The aim was to find, among 9 crystals that contain magnesium, one whose transverse speed of sound is 1.542 km/s to within 0.050 km/s. I used MACE-MPA-0 in MACE 0.3.16 and calculated one candidate at a time.

The following table shows, for every candidate, the mean nearest-neighbour distance known from earlier calculations.

```
candidate          mean nearest-neighbour distance (Å)
MgZrBi2 (R-3m)                                  3.0217
Mg3ZnGe4O12 (C2)                                1.8211
CaMg5W2O12 (P-1)                                1.9824
PrMg2Cd (Heusler)                               3.1515
MgZn2Se3 (P-3m1)                                2.6901
Mg3Pd3P4 (P-43m)                                2.4820
MgCdO2 (R3m)                                    2.0477
MgZn2O3 (P3m1)                                  1.9966
MgSi2O4 (Imma)                                  1.7928
```

For crystals that contain magnesium, earlier results indicate that a larger mean nearest-neighbour distance mostly goes with a smaller value of transverse speed of sound, and I chose the candidates with this in mind.

A first run for Mg3Pd3P4 gives 2.315 km/s. Too high, so I looked for a larger mean nearest-neighbour distance and took MgZrBi2 (3.0217 Å). The result is 1.573 km/s. This is the crystal sought, with a value that matches 1.542 km/s within the tolerance.